**Selection of a crystal by maximum zone-centre phonon frequency without LO shift from crystals of space group Pm-3m that contain selenium**

The question is which of 13 crystals of space group Pm-3m that contain selenium has a maximum zone-centre phonon frequency without LO shift of 145 cm⁻¹, within 9 cm⁻¹. The maximum zone-centre phonon frequency without LO shift is calculated with PBEsol in VASP 6.6.1, one candidate at a time. Values of the mean nearest-neighbour distance from earlier calculations are available for all candidates and are given in the table.

```
candidate  mean nearest-neighbour distance (Å)
Ca3SnSe                                  2.920
Ba3GeSe4                                 3.204
Mg4TeSe3                                 2.789
Sr3CaSe4                                 3.066
Al3InSe4                                 2.763
Pb4SeS3                                  2.981
Ba4Te3Se                                 3.428
Ca3ZnSe4                                 2.880
Ca4Te3Se                                 3.103
Ca3SeC                                   2.648
Sr4SeS3                                  3.018
SnPb3Se4                                 3.034
Sn4SeS3                                  2.900
```

Earlier results for crystals of space group Pm-3m that contain selenium show that those with a larger mean nearest-neighbour distance mostly have a lower maximum zone-centre phonon frequency without LO shift, and this trend guided the choice. The first candidate is Al3InSe4, whose maximum zone-centre phonon frequency without LO shift comes out as 185 cm⁻¹. Since the value exceeds the target, the next candidate is Ca3ZnSe4, whose mean nearest-neighbour distance is larger at 2.880 Å. Its result is 227 cm⁻¹. Against the general tendency, Ca3ZnSe4 lies further from the target, indicating that other factors besides the mean nearest-neighbour distance play a part. Since the value exceeds the target, the next candidate is Sr3CaSe4, whose mean nearest-neighbour distance is larger at 3.066 Å. Its result is 161 cm⁻¹. A linear estimate from the two latest results places the target near a mean nearest-neighbour distance of 3.111 Å. The nearest remaining crystal is Ca4Te3Se (3.103 Å), which yields 192 cm⁻¹. For Ca4Te3Se, the value went in the opposite direction to that expected, so the mean nearest-neighbour distance alone does not determine the outcome. As the value is above the target, Ba3GeSe4 is chosen next for its larger mean nearest-neighbour distance of 3.204 Å, and it gives 148 cm⁻¹. Its result meets the target of 145 cm⁻¹ within the tolerance, which identifies it as the crystal sought.